The question addressed here is the share of Ti replaced by Zr needed for the density of states near the Fermi level of Ti4Al3Ga (Pmmm) to reach 0.752 states/eV per atom within 0.007 states/eV per atom. It is answered by PBE calculations run in the unnamed code. Calculations are available only at 0, 25, 50, 75 and 100 %.

The first run, at 25 %, gives 0.828 states/eV per atom. A value above the target after one run leaves the direction open, so the next run is placed at 50 %. The result is 0.799 states/eV per atom. From a linear estimate through the last two points, the target lies at about 91 %. The next run therefore uses 100 % and gives 0.714 states/eV per atom. A straight line through the previous two results crosses the target at about 78 %. Taking the nearest available setting, 75 %, yields 0.752 states/eV per atom. With this result inside the tolerance, the search is complete.